**Exercise: screening crystals of three elements by effective hole mass**

Which of 10 crystals of three elements has an effective hole mass of 2.06 mₑ, within 0.05 mₑ? The effective hole mass is calculated with r2SCAN in the unnamed code, one candidate at a time. Before these calculations, the structures were relaxed with a different method, rVV10.

The table below lists the band gap for each candidate, taken from earlier calculations.

```
candidate  structure  band gap (eV)
In2Ge2O5       P-3m1           0.51
GeSnF4          P2_1           4.14
W2SeS3          P3m1           0.95
MgSn3O4         P4mm           1.48
Ga2Ge2O5       P-3m1           0.93
Mo2SeS3         P3m1           0.73
GeSn3O4         P4mm           0.89
ZnSn3O4         P4mm           1.49
AlB3P4          Amm2           0.56
WMoO6         Pmc2_1           1.71
```

For crystals of three elements, earlier results suggest that the effective hole mass tends to be larger when the band gap is larger. We let this guide the search.

A calculation for MgSn3O4 comes first and yields 0.94 mₑ. The value falls short, which points to a crystal with a larger band gap. For GeSnF4 (band gap 4.14 eV) the calculation yields 2.65 mₑ. The result is above the target. The next candidate should have a smaller band gap, so we take WMoO6 (1.71 eV) and obtain 1.72 mₑ. Let us take stock. The rule behind the search, applied to the results we have, says the wanted crystal should have a band gap from 1.71 eV to 4.14 eV. Checking the untried candidates shows that none has a value there. The search therefore finishes without a match, and the closest result is still WMoO6's, at 1.72 mₑ.